# Finding a target minimum direct gap among crystals of three elements

Target minimum direct gap: 4.92 eV, within 0.20 eV. Candidates: 10 crystals of three elements. Calculated one by one, r2SCAN+rVV10, the unnamed code. Each candidate's mean atomic mass is already available. Here it is.

| candidate | structure | mean atomic mass (u) |
|---|---|---|
| GeSeS | P3m1 | 61.22 |
| LiAlS2 | I-42d | 24.51 |
| PbSb4Te7 | P-3m1 | 132.29 |
| Si3GeO8 | Cmmm | 23.74 |
| Ge3Sn5O8 | Imm2 | 58.71 |
| CdSn5S6 | Pm | 74.86 |
| GaBAs2 | P-6m2 | 57.59 |
| Li2SiO3 | Cmc2_1 | 14.99 |
| SiPbN2 | P3m1 | 65.82 |
| Sn3PbO8 | Cmmm | 57.61 |

For crystals of three elements, a higher mean atomic mass mostly goes with a smaller minimum direct gap. That is from earlier results. We use it to pick the next candidate.

First calculation, PbSb4Te7: 0.35 eV.

Under target, so lower mean atomic mass next. Candidate GeSeS, mean atomic mass 61.22 u. Result: 1.01 eV.

This is below the target, so a crystal with a lower mean atomic mass is next: Li2SiO3, with 14.99 u. It gives 6.36 eV.

Linear estimate for mean atomic mass: 27.43 u. LiAlS2 is closest among those left, with 24.51 u. Value 3.93 eV.

From the last two results, a straight line points to a mean atomic mass of about 20.63 u. Ran Si3GeO8 (23.74 u): 4.96 eV.

That matches the target of 4.92 eV. This is the crystal we looked for.